Screening crystals that contain niobium for a target mean nearest-neighbour distance

This section describes a search among 13 crystals that contain niobium for one whose mean nearest-neighbour distance equals 2.0605 Å, within 0.0080 Å. Each candidate is calculated individually with SevenNet-l3i5 in SevenNet. The known values of mean atomic mass for the candidates are given below.

```
candidate     structure  mean atomic mass (u)
TaNb2N3            C2/m                    68
Nb2WCN2            I4mm                    68
TiTaNbC3           Imm2                    60
Hf3Nb3Al6C10      P-3m1                    50
KNbO3               R-3                    36
NbGaPb2O6        P4/mmm                    67
Zr7NbC4             R3m                    65
K3Ta2NbO9        P4/mmm                    48
ZrHfNb2O8         P-4m2                    49
Sr2NbBiO6          Pmm2                    57
NbSbO4             Cmmm                    46
TaNb2AsO10         P4mm                    43
TaNbAg2O6            C2                    59
```

For crystals that contain niobium, previous results indicate that the mean nearest-neighbour distance is mostly larger where the mean atomic mass is higher. The next candidate is chosen on this basis.

The first calculation is carried out for Sr2NbBiO6 and yields a mean nearest-neighbour distance of 2.1107 Å.

Since the result exceeds the target, the next candidate should have a lower mean atomic mass. Hf3Nb3Al6C10, at 50 u, is selected and yields 2.1124 Å.

Contrary to expectation, the result for Hf3Nb3Al6C10 is further from the target. The mean atomic mass alone does not account for the behaviour, and the search continues. Being above the target, this result points to a crystal with a lower mean atomic mass. NbSbO4, whose mean atomic mass is 46 u, gives 2.0570 Å.

The value agrees with the target of 2.0605 Å within the tolerance, so this crystal is the one being looked for.